## Which of the crystals of space group R-3m has the desired formation energy?

The task is to find, among 12 crystals of space group R-3m, one whose formation energy equals -1.2787 eV/atom to within 0.0700 eV/atom. Candidates are calculated one after another with PBEsol, using VASP 6.6.1.

Previous calculations have established the mean nearest-neighbour distance of all the candidates, which are summarised in the table below.

```
candidate   mean nearest-neighbour distance (Å)
Sc5Al3N8                                   2.14
LiCoO2                                     1.95
AgAsSe2                                    2.73
Zn3CdO4                                    2.17
Ta2VB6                                     1.95
Cs2Sn2O3                                   2.38
ErTaC2                                     2.28
SiGe                                       2.37
CsYTe2                                     3.24
VNi4Si10                                   2.32
Mg2AlGa3O8                                 1.95
TaMo3                                      2.74
```

The choice of candidates is guided by a trend seen in earlier results for crystals of space group R-3m, in which a larger mean nearest-neighbour distance is mostly accompanied by a higher formation energy. Beginning with ErTaC2, the formation energy is found to be -0.5302 eV/atom. With the value above the target, LiCoO2 is chosen for its smaller mean nearest-neighbour distance of 1.95 Å. Its result is -1.5897 eV/atom. The target should lie near a mean nearest-neighbour distance of 2.05 Å, by a straight line through the last two results. Sc5Al3N8 has 2.14 Å, the nearest value left. The calculation gives -1.7618 eV/atom. Here the rule of thumb fails: Sc5Al3N8 moves the result away from the target, showing that the mean nearest-neighbour distance does not tell the whole story. The search carries on. With the value below the target, Zn3CdO4 is chosen for its larger mean nearest-neighbour distance of 2.17 Å. Its result is -1.2779 eV/atom. The result identifies this crystal as the one sought, which concludes the search.